**Finding the strain along [001] under uniaxial stress at which BaSb2 (P2_1/m) reaches the wanted density**

This report tracks a search for the strain along [001] under uniaxial stress that brings the density of BaSb2 (P2_1/m) to 6.226 g/cm³ within 0.006 g/cm³, using PBEsol in VASP. Only the settings -2.4, -1.2, 0, +1.2 and +2.4 % are available for runs.

At 0 %, the first run gives 6.192 g/cm³. So far the result is too low, and stretching a crystal usually lowers its density. The search therefore moves to −2.4 %, giving 6.256 g/cm³.

A linear estimate from the last two runs puts the target near −1.3 %. We run at −1.2 %, the closest available setting, and get 6.223 g/cm³. This is within tolerance of the target, so the search ends.